## Selecting a crystal by minimum direct gap from films that contain beryllium

Among 12 films that contain beryllium, which one reaches a minimum direct gap of 3.1 eV within 0.1 eV? PBE calculations in VASP test one candidate at a time.

Earlier calculations give the mean nearest-neighbour distance of each candidate:

```
candidate	crystal structure	film	mean nearest-neighbour distance (Å)
MgBeO2(11-20)	P3m1	7.6 Å	1.6807
Li3Be5Ag2As5(100)	–	9 Å, Ag at the surface	2.3627
Zn4BeSe5(100)	I-4m2	5.9 Å	2.3704
Zn3Be3Se2S4(010)	Cm	11.2 Å	2.1589
BeSe(11-20)	–	11 Å, Se at the surface	2.1954
BeCd2Se2S(010)	Imm2	12.3 Å	2.3521
Mg2BeCd2Te5(11-20)	R3m	6.8 Å	2.6810
Be3Se2S(11-20)	–	11 Å, S at the surface	2.1317
LiBeP(100)	P4/nmm	7.2 Å	2.2583
Zn2BeHg2Te5(11-20)	R3m	8.8 Å	2.6282
MgBe2Pb2S5(100)	C2/m	19.3 Å	2.2929
MgBe3O4(010)	Cm	4.3 Å	1.6079
```

For films that contain beryllium, earlier results link a larger mean nearest-neighbour distance to a smaller minimum direct gap in most cases. The choice of the next candidate follows this trend. First comes MgBe3O4(010). Its minimum direct gap is 3.6 eV. Too high, so the search moves to a larger mean nearest-neighbour distance. The choice is MgBeO2(11-20), with 1.6807 Å, which gives 3.4 eV. Since the value lies above the target, Be3Se2S(11-20) is chosen next for its larger mean nearest-neighbour distance of 2.1317 Å. It yields 3.1 eV. This is the crystal that was looked for, and the search stops here.